## Reaching a set minimum direct gap in Sr2Sb2S3O2 (C2/m) by adjusting the biaxial strain in the (001) plane

Which biaxial strain in the (001) plane brings the minimum direct gap of Sr2Sb2S3O2 (C2/m) to 2.194 eV, give or take 0.010 eV? The answer comes from G0W0@r2SCAN calculations in VASP. The geometries come from an earlier relaxation with r2SCAN. No values are stored for settings other than -2.4, -1.2, 0, +1.2 and +2.4 %.

At +2.4 %, the starting run gives 1.978 eV. Starting from an end of the range produced a value that was too low, so all remaining candidates lie on one side. Next in line is +1.2 %, with a result of 2.010 eV.

Still short of the target, though in the right direction. Going on to 0 % gives 2.056 eV. The last two runs, joined by a straight line, point to about -3.6 %. The nearest setting available is -2.4 %, and it gives 2.191 eV. That result is close enough to 2.194 eV, and the search stops after four runs.